Below, 15 crystals that contain magnesium are examined one at a time until one has a formation energy within 0.0800 eV/atom of -1.8380 eV/atom. Each formation energy is calculated with PBEsol in VASP.

We already have the mean nearest-neighbour distance of every candidate from earlier calculations. These values are:

| candidate | structure | mean nearest-neighbour distance (Å) |
|---|---|---|
| MgZn2CdO4 | Pm | 1.992 |
| Mg3CdAg4 | Im-3m | 2.848 |
| MgCr4S6 | R-3 | 2.352 |
| MgPb2TeSe2 | I4/mmm | 2.904 |
| LuMgZn3In3 | P-4m2 | 2.954 |
| MgCdO2 | P4/mmm | 2.262 |
| MgGeSb2 | Pna2_1 | 2.676 |
| Na2Mg2SiSe | Pmm2 | 2.756 |
| MgHfN2 | I4_1/amd | 2.184 |
| Mg2Zn4Te3S3 | P3m1 | 2.424 |
| Mg3SiS | Imma | 2.539 |
| MgO | Pm-3n | 1.975 |
| Ba2MgHgO4 | P4/mmm | 2.172 |
| Mg5Te3Se2 | I-4m2 | 2.671 |
| MgBi2O6 | Cmmm | 2.081 |

We rely on a trend seen in earlier results for crystals that contain magnesium. Those with a larger mean nearest-neighbour distance mostly have a higher formation energy. The search begins with MgCr4S6, and the result is -0.7545 eV/atom. The result lies above the target, so the search moves to a smaller mean nearest-neighbour distance. MgO, at 1.975 Å, gives -2.6248 eV/atom. A linear estimate from the last two results points to a mean nearest-neighbour distance of about 2.134 Å. The closest candidate left is Ba2MgHgO4, at 2.172 Å. It gives -2.1178 eV/atom. Drawing a straight line through the last two results, we expect the target near a mean nearest-neighbour distance of 2.281 Å. MgCdO2, with 2.262 Å, is the nearest remaining candidate and gives -1.8147 eV/atom. This crystal meets the target of -1.8380 eV/atom, and the search stops after four runs.